Calculations with Stillinger-Weber in LAMMPS are used to find out at which biaxial strain in the (0001) plane the maximum zone-centre phonon frequency without LO shift of ZnCdSe2 (R3m) equals 314.31 cm⁻¹, within 0.60 cm⁻¹. Only the following settings are available for runs: -1, 0, +1 and +2 %.

Starting at +2 %, we find 309.86 cm⁻¹. An initial calculation at the limit of the range gave a value below the target. Only settings in one direction are therefore left, and +1 % follows with 314.03 cm⁻¹. This result is close enough to the target of 314.31 cm⁻¹, and we stop here after two runs.